We look among 15 crystals of three elements for one with a mean nearest-neighbour distance of 2.650 Å, within 0.040 Å. The mean nearest-neighbour distance is calculated for one candidate at a time, with RPBE in SIESTA.

The known mean atomic masses of the candidates are as follows.

| candidate | structure | mean atomic mass (u) |
|---|---|---|
| ScAlN2 | P3m1 | 25 |
| TiNi2Pt | Heusler | 90 |
| LiCoO2 | R-3m | 24 |
| Al4CoPt | I422 | 60 |
| ScGaO3 | R3m | 33 |
| CdAs2O6 | P-31m | 40 |
| LaIrSi3 | I4mm | 83 |
| AlInBi2 | Pmmm | 140 |
| NiPtRu2 | P4/mmm | 114 |
| TiTaSi2 | Cmmm | 71 |
| ZrWSi | Ima2 | 101 |
| Ba3SrO4 | Pm-3m | 70 |
| Ti2SiC | R-3m | 34 |
| CdPb2Se3 | P-3m1 | 127 |
| Fe2Pd9Pt | P4/mmm | 105 |

This trend holds for crystals of three elements in earlier results: a higher mean atomic mass mostly means a larger mean nearest-neighbour distance. It guides the next choice.

For ScGaO3, the first candidate, the mean nearest-neighbour distance is 2.067 Å.

Since the value is too low, we try TiNi2Pt. Its mean atomic mass of 90 u is higher. The result is 2.596 Å.

A linear estimate from the last two results points to a mean atomic mass near 96 u. The closest remaining candidate is ZrWSi (101 u). Its result is 2.645 Å.

This crystal matches the target of 2.650 Å. No further candidates are needed.